## Finding the strain along [0001] under uniaxial stress at which MoSe2 (P6_3/mmc) has a given density

We want the density of MoSe2 (P6_3/mmc) to be 7.013 g/cm³, within 0.009 g/cm³. The question is which strain along [0001] under uniaxial stress gives this. Calculations with PBE+D3(BJ) in GPAW 26.7.0 answer it. The allowed settings are -1, 0, +1 and +2 %. We cannot run a calculation at any other setting.

Start with 0 %. The calculation returns 7.142 g/cm³. We have a value that is too high. It is known that stretching a crystal usually lowers its density. This points to +1 % as the next setting. That run gives 7.079 g/cm³.

Fit a straight line to the last two points. The target falls at about +2.0 %. So the next run is at +2 %. It gives 7.016 g/cm³. The target of 7.013 g/cm³ is reached within the tolerance. The search ends after three runs.

For reference, the runs are listed below in the order in which they were made.

| strain (%) | density (g/cm³) |
|---|---|
| 0 | 7.142 |
| 1 | 7.079 |
| 2 | 7.016 |